The aim is to find the biaxial strain in the (001) plane at which NiSi3P4 (I-42m) has a density of 3.342 g/cm³, to within 0.007 g/cm³. Calculations use PET-OMat-S+D3(BJ) in UPET. Runs are possible only at -4.5, -3, -1.5 and 0 %, so the answer is limited to these settings.

The first run, at 0 %, gives 3.251 g/cm³. The current result is too low, and stretching a crystal usually lowers its density. The search accordingly continues with -3 % and obtains 3.339 g/cm³. That meets the target of 3.342 g/cm³ within the tolerance. The search ends after two runs.